Which of 11 crystals that contain arsenic has a minimum direct gap of 0.349 eV, within 0.060 eV? To answer this, the minimum direct gap is calculated for one candidate at a time with r2SCAN in the unnamed plane-wave code.

Values of the volume per atom for all candidates, obtained in earlier calculations, are collected in the table below.

| candidate | volume per atom (Å³) |
|---|---|
| K3As5O9 (P31m) | 19.81 |
| Ga5AsP4 (Imm2) | 20.72 |
| ZnSnAsP (R3m) | 23.96 |
| Cs3As (Fm-3m) | 43.31 |
| In3As2P (Imm2) | 27.54 |
| Al3Ga2As5 (I-4m2) | 22.84 |
| CuAsS2 (Pnma) | 19.51 |
| Ag3AsS4 (Pmn2_1) | 22.59 |
| In5AsP3N (Imm2) | 23.85 |
| Al3Ga3AsP5 (P3m1) | 20.80 |
| Ga2SbAs (Pmm2) | 25.71 |

In earlier results for crystals that contain arsenic, a smaller minimum direct gap was mostly found where the volume per atom was larger. This relation, limited to crystals that contain arsenic, is used to select candidates. The search starts with Ga5AsP4, which gives 1.853 eV. The result is above the target, which points to a crystal with a larger volume per atom. In3As2P, whose volume per atom is 27.54 Å³, gives 0.368 eV. This crystal matches the target within the tolerance and is the one sought.